### On the share of O replaced by S required for a prescribed density of Sr2CuO3 (Immm)

We determine the share of O replaced by S at which the density of Sr2CuO3 (Immm) reaches 4.272 g/cm³ to within 0.080 g/cm³, using vdW-DF-C09 calculations performed with SIESTA 5.4.2. In the present work, only the settings 0, 33.3, 66.7 and 100 % were accessible to calculation.

At 33.3 %, the first result is 4.776 g/cm³. Because the value is too high and one run alone does not reveal which way to proceed, a second calculation at 0 % is carried out. It returns 5.543 g/cm³. From a linear estimate through the last two points, the target is expected near 55 %. We therefore run at 66.7 %, the closest available setting, and obtain 4.446 g/cm³. The change was in the correct direction yet insufficient. Continuing to 100 % yields 4.022 g/cm³. The search concludes without a suitable setting. Between the neighbouring settings 66.7 % and 100 % the result passes through the target of 4.272 g/cm³, yet neither value is within the tolerance. Of the two, 66.7 % comes closest, with 4.446 g/cm³, and a linear estimate places the target at roughly 80 %.